## Search for a target band gap among crystals of space group C2/c

Calculations with r2SCAN+rVV10 in VASP, carried out for one candidate at a time, are used to find which of 11 crystals of space group C2/c has a band gap of 4.0 eV within 0.2 eV. The calculations start from structures that had already been relaxed with r2SCAN.

The candidates and their previously known mean atomic mass are as follows.

```
candidate  mean atomic mass (u)
K2CO3                     23.03
AgSbS2                    73.44
TaW2Mo                   161.15
TaPO5                     41.70
HfNb3N4                   64.15
YTaS4                     66.35
Cd2P3I                    74.11
MgSiO3                    20.08
Ta3WC4                    96.84
Ta2O5                     63.13
TaAsO5                    47.98
```

Earlier calculations on crystals of space group C2/c indicate that mean atomic mass and band gap mostly move in opposite directions: a higher mean atomic mass usually accompanies a smaller band gap. The candidates are chosen accordingly.

The search begins with Ta2O5, whose band gap comes out as 3.6 eV. This is too low, so a crystal with a lower mean atomic mass is taken next: TaAsO5, whose mean atomic mass is 47.98 u. It gives 4.1 eV. The result matches the target of 4.0 eV within the tolerance, so this is the crystal that was looked for.